**Setting the maximum zone-centre vibration frequency of ZnSe (zinc blende) through the choice of share of Se replaced by S**

For ZnSe (zinc blende), the share of Se replaced by S giving a maximum zone-centre vibration frequency of 286.6 cm⁻¹ within 5.0 cm⁻¹ is located with PET-OMAD-S calculations in UPET 0.3.1. Runs exist for 0, 25, 50, 75 and 100 % and for no other setting.

We start at 100 %, which gives 320.4 cm⁻¹. The first run, at the limit of the available settings, gave too high a value. Only the settings on one side are left, and 75 % is tried next: 308.4 cm⁻¹. A straight line through the last two runs reaches the target at about 30 %. The nearest available setting, 25 %, gives 285.1 cm⁻¹. The target of 286.6 cm⁻¹ is thus met within tolerance, after three runs.

Below, each run is listed in the order in which it was carried out.

| share replaced (%) | max. vibration at Γ (cm⁻¹) |
|---|---|
| 100 | 320.4 |
| 75 | 308.4 |
| 25 | 285.1 |